The task is to locate the biaxial strain in the (0001) plane for which the strain normal to the plane of Si2Ge3 (R-3m) equals −0.9 %, with a tolerance of 0.1 %. All runs use Tersoff in LAMMPS. Calculations are available only at -2.4, -1.2, +1.2 and +2.4 %, so the question can be answered only for these settings.

For the first run, at +1.2 %, the value obtained is −0.5 %. As the result is too high and a crystal that is stretched in a plane usually gets thinner across it, the search moves to +2.4 %. That run gives −1.0 %. This lies within the tolerance, and the search ends. By interpolation between the runs, the value of exactly −0.9 % corresponds to about +2.16 %.